The target is a maximum zone-centre phonon frequency without LO shift of 1020.7 cm⁻¹ for YScSi2O7 (C2), within 2.0 cm⁻¹. The setting to vary is biaxial strain in the (001) plane. Each run uses r2SCAN in the unnamed code. The settings at which a calculation may be performed are restricted to 0, +1.2, +2.4 and +3.6 %.

A first calculation at +2.4 % gives 1034.5 cm⁻¹.

This is too high. One run does not show which way to go. So the second run is at 0 %. It gives 1066.6 cm⁻¹.

A linear estimate from the last two runs points to about +3.4 %. The run at +3.6 % is the nearest possible. Its value is 1019.9 cm⁻¹.

This result is within the tolerance. In total the search used three runs.